The task: find the pressure at which LiZnP (half-Heusler) has a change in volume per atom of -10.6 %, give or take 0.5 %. Calculations with rSCAN, run in GPAW, will answer it. You cannot pick any value you like here. Runs are possible at 3, 6, 9 and 12 GPa, and at no other settings.

Our first try is at 12 GPa, and it gives -12.1 %. With the first run at the end of the range and its value too low, the settings on one side are all that is left. The run with 6 GPa gives -7.0 %. Next, we draw a straight line through the last two points. It meets the target near 10.2 GPa, so we run at 9 GPa, the closest setting, and get -9.7 %. Neighbouring settings 9 GPa and 12 GPa bracket the target of -10.6 %, yet neither comes within the tolerance, so no setting works here. Of the two, 9 GPa comes closest, giving -9.7 %. Drawing a straight line between the two results, we would reach the target at about 10.1 GPa.